# Crystals of three elements: selection by minimum direct gap

Among 14 crystals of three elements, one is sought whose minimum direct gap equals 3.3 eV within 0.1 eV. Each candidate is calculated in turn with PBEsol in VASP.

The table below lists the mean nearest-neighbour distance of each candidate, taken from earlier calculations.

```json
[
  {"candidate": "Al2PbS4 (Cccm)", "mean nearest-neighbour distance (Å)": 2.3692},
  {"candidate": "SiGeO4 (P-3m1)", "mean nearest-neighbour distance (Å)": 1.6522},
  {"candidate": "KS3Cl (R3m)", "mean nearest-neighbour distance (Å)": 2.4437},
  {"candidate": "MgNb2O6 (P2_1/c)", "mean nearest-neighbour distance (Å)": 1.9105},
  {"candidate": "CsBrF (I4/mmm)", "mean nearest-neighbour distance (Å)": 2.5698},
  {"candidate": "Cs3VO4 (I-42m)", "mean nearest-neighbour distance (Å)": 2.1694},
  {"candidate": "Rb2Pd3S4 (Fddd)", "mean nearest-neighbour distance (Å)": 2.5941},
  {"candidate": "SrAl2Te4 (I422)", "mean nearest-neighbour distance (Å)": 2.7546},
  {"candidate": "Ga5InAs6 (Pmm2)", "mean nearest-neighbour distance (Å)": 2.4653},
  {"candidate": "La2TeO2 (I4/mmm)", "mean nearest-neighbour distance (Å)": 2.5980},
  {"candidate": "Y3InN4 (I4/mmm)", "mean nearest-neighbour distance (Å)": 2.3868},
  {"candidate": "Y5AlN6 (P31m)", "mean nearest-neighbour distance (Å)": 2.1227},
  {"candidate": "AlAgS2 (R-3m)", "mean nearest-neighbour distance (Å)": 2.3455},
  {"candidate": "ScAl2N3 (Immm)", "mean nearest-neighbour distance (Å)": 2.0429}
]
```

In earlier results for crystals of three elements, those with a larger mean nearest-neighbour distance mostly had a smaller minimum direct gap. The search relies on this trend when choosing candidates.

The first candidate is Ga5InAs6, whose minimum direct gap comes out as 0.2 eV. The result lies below the target, so the search turns to MgNb2O6, whose mean nearest-neighbour distance of 1.9105 Å is smaller. Its calculated value is 3.3 eV. Since this result is within the tolerance of the target value, the search among the candidates is complete.